### Finding the thickness of a film with (110) faces that gives AlP (zinc blende) the wanted ionisation energy

Here the target is an ionisation energy of 5.82 eV for AlP (zinc blende), within 0.02 eV, and the quantity we vary is the thickness of a film with (110) faces. Calculations are done with PBE in PySCF. The structures used here were not relaxed with the same method: they had been relaxed with PBEsol beforehand. Keep in mind that calculations are available only at 3.9, 7.7, 11.6 and 15.5 Å, so the answer has to be one of these settings.

At 11.6 Å, the first calculation yields 5.77 eV. The value is below the target. With only one point we cannot yet tell the direction, so we try 3.9 Å, which gives 6.13 eV. With the target bracketed by 3.9 Å and 11.6 Å, we choose 7.7 Å between them and get 5.82 eV. That is close enough to the target of 5.82 eV, and the search ends after three runs.